# Finding the pressure that gives CdS (P6_3mc) a target volume per atom

I wanted to find the pressure at which CdS (P6_3mc) has a volume per atom of 24.97 Å³, give or take 0.03 Å³, and used PET-OMat-S+D3(BJ) in UPET 0.3.1 to get there. I can only run the calculations at 0, 0.5, 1 and 1.5 GPa, so the answer has to come from one of those settings.

I started at 0 GPa and got 25.20 Å³.

The current value is too high. I went to 0.5 GPa because pressure lowers the volume per atom, and that run returned 24.99 Å³. Since this is within the tolerance, I ended the search here.